The goal is a volume per atom of 8.802 Å³ for VC (rock salt), within 0.030 Å³. We look for the pressure that gives it. The runs use GFN1-xTB in tblite. The catch is that runs exist for 0, 5, 10, 15 and 20 GPa and for nothing in between.

Start with 5 GPa. The value comes out at 8.595 Å³. The value came out too low. What we know is that pressure lowers the volume per atom. So 0 GPa is the sensible next step. It gives 8.793 Å³. That is close enough to the target. The search took two runs.